At which share of Se replaced by S does the mean nearest-neighbour distance of ZnSe (zinc blende) reach 2.3590 Å, within 0.0060 Å? PBE calculations in Quantum ESPRESSO answer this. Calculations are available only at the following settings: 0, 25, 50, 75 and 100 %.

A first run is made at 25 %. It gives 2.4184 Å. A second run is needed to find the direction, since the value is too high. At 50 % it gives 2.3970 Å. A straight line through the two latest runs gives about 94 %. Rounded to the nearest setting, 100 %, the run yields 2.3560 Å. The value falls inside the tolerance around the target, 2.3590 Å, and the search ends.

The following table gives every run in order of execution.

```
share replaced (%)  mean nearest-neighbour distance (Å)
25                                               2.4184
50                                               2.3970
100                                              2.3560
```